### Matching a set formation energy within crystals of space group P4/mmm

Among 13 crystals of space group P4/mmm, the search looks for a formation energy of -2.1863 eV/atom, within 0.1000 eV/atom. Each candidate receives its own calculation with MACE-MPA-0 in MACE. Earlier calculations give the mean nearest-neighbour distance of each candidate, as the following table lists.

```
candidate   mean nearest-neighbour distance (Å)
ZrHfC2                                    2.345
ZnPt6Sn                                   2.793
HfNbV2N4                                  2.115
LuSc2BiO6                                 2.171
Ti2AlBiO6                                 2.128
NaLaZr2O6                                 2.239
Co3Pt2Mo5                                 2.637
KScNb2O6                                  2.161
TiTaGe2O6                                 2.064
Ba2SrZr3O9                                2.286
Al3FeCo4                                  2.461
Li5HfAs2N                                 2.245
FeCoNiPt                                  2.551
```

Earlier results for crystals of space group P4/mmm show that those with a larger mean nearest-neighbour distance mostly have a higher formation energy. This guides the choice of candidates. Starting with ZrHfC2, the search obtains -0.9466 eV/atom. That is too high, so the next candidate has a smaller mean nearest-neighbour distance: HfNbV2N4, with a mean nearest-neighbour distance of 2.115 Å. It gives -1.1732 eV/atom. The value is too high, so TiTaGe2O6, with a smaller mean nearest-neighbour distance of 2.064 Å, comes next and gives -2.1188 eV/atom. This matches the target of -2.1863 eV/atom, and the search ends after three runs.